### Nb3CrMoN5 (P3m1): matching a target density by adjusting the pressure

For Nb3CrMoN5 (P3m1), we look for the pressure at which the density comes to 8.42 g/cm³ within 0.01 g/cm³. All runs use PBEsol and are done in VASP 6.6.1. Runs can be done at 0, 3, 6 and 9 GPa, but not at any setting in between or beyond.

The search begins at 0 GPa, with a result of 8.25 g/cm³. Physics helps here: pressure raises the density. As the current value is too low, we move to 3 GPa. The result is 8.32 g/cm³. Drawing a straight line through the last two points puts the target near 7.3 GPa, so we run at 6 GPa, the closest setting available, and get 8.39 g/cm³. The direction was right, but the step fell short. Continuing to 9 GPa gives 8.46 g/cm³. The search ends without a match. The neighbouring settings 6 GPa and 9 GPa give results on either side of 8.42 g/cm³, and neither falls within the tolerance. Closest is 6 GPa, at 8.39 g/cm³. Drawing a straight line between them puts the target at roughly 7.3 GPa.